The aim is to find, among 11 crystals that contain hafnium, a crystal whose mean nearest-neighbour distance is 1.894 Å to within 0.020 Å. Candidates were calculated one after another using optB88-vdW in SIESTA.

The known mean atomic masses of the candidates are as follows.

| candidate | mean atomic mass (u) |
|---|---|
| HfTl2As2S6 (P-3) | 84.50 |
| Ba3Hf2TiO9 (P-3m1) | 64.06 |
| ZrHf2SnO8 (Cm) | 57.91 |
| HfTiO4 (I4_1/a) | 48.39 |
| Zr2Hf2AsC3 (R-3m) | 81.30 |
| HfSeS (P-3m1) | 96.51 |
| HfGeN2 (P4/mmm) | 69.78 |
| HfTiCN (P4/mmm) | 63.09 |
| HfSO (P2_13) | 75.52 |
| HfO2 (Pca2_1) | 70.16 |
| Hf3N2O3 (Cmcm) | 76.44 |

Earlier results for crystals that contain hafnium show that those with a higher mean atomic mass mostly have a larger mean nearest-neighbour distance. This tendency guides the choice of the next candidate.

The search begins with HfSO, which gives 2.252 Å. To lower the result, a candidate with a lower mean atomic mass is needed. ZrHf2SnO8, at 57.91 u, gives 2.071 Å. As the result exceeds the target, the search moves to a lower mean atomic mass. The next candidate, HfTiO4 (48.39 u), yields 1.907 Å. The result falls within the tolerance, so this crystal is the one that was looked for, and the search ends after three runs.